Finding the biaxial strain in the (001) plane at which Ga2AsP (P-4m2) reaches a set band gap

Sought is the biaxial strain in the (001) plane that brings the band gap of Ga2AsP (P-4m2) to 0.70 eV, to within 0.02 eV, as calculated with PBE in VASP. The setting must be one of 0, +1, +2 and +3 %, as no other runs are possible.

At 0 %, the first run gives 0.81 eV. Result of the first run: too high, at an extreme setting. That leaves the settings on one side only. Next: +1 %, which gives 0.69 eV. Since this lies within the tolerance of the target value, no further runs are needed. An interpolation between the runs puts exactly 0.70 eV at about +0.92 %.